Adjusting the pressure to reach a set lattice parameter c in SiGe3O8 (Immm)

Using rigid-ion Morse in LAMMPS, we determined the pressure required for the lattice parameter c of SiGe3O8 (Immm) to equal 6.1864 Å within 0.0020 Å. Runs are available at 0, 1.5, 3, 4.5 and 6 GPa and at no other settings.

We began at 0 GPa, which yielded 6.2222 Å. The value obtained so far was too high. Since pressure usually shortens the lattice parameters, the next run used 1.5 GPa, which gave 6.2102 Å.

From a linear estimate through the last two runs, the target should be reached at roughly 4.5 GPa. At 4.5 GPa, the closest accessible setting, the value was 6.1867 Å. With this value inside the tolerance, the search was concluded.